### Adjusting the strain along [010] under uniaxial stress to obtain a target uniaxial stress for MgCdSeS (Pmm2)

To locate the strain along [010] under uniaxial stress giving a uniaxial stress of 0.11 GPa (within 0.03 GPa) for MgCdSeS (Pmm2), a series of CHGNet 0.3.0 calculations was run in the chgnet package. The grid of settings comprised -1, -0.5, +0.5 and +1 % only.

Starting at +1 %, we obtained 0.23 GPa.

The result was too high. It is known that more stretching needs more tensile stress. The search therefore moved to +0.5 %, and this run gave 0.11 GPa.

The result met the target of 0.11 GPa within the tolerance, so no further runs were made.